Locating the biaxial strain in the (001) plane at which Si (Ia-3) attains a given volume per atom

The aim here is to find the biaxial strain in the (001) plane for which Si (Ia-3) has a volume per atom of 17.68 Å³, within 0.03 Å³, using B1WC calculations in VASP. Runs are limited to -2.4, -1.6, -0.8 and 0 %, and no intermediate settings are available.

The first run, at 0 %, gives 17.88 Å³. Physically, stretching a crystal usually gives it more volume. As the value so far is too high, the next run was made with -0.8 %, which yields 17.67 Å³. This agrees with the target of 17.68 Å³ within the tolerance, and the search ends after two runs. From an interpolation between the runs, exactly 17.68 Å³ would lie near -0.762 %.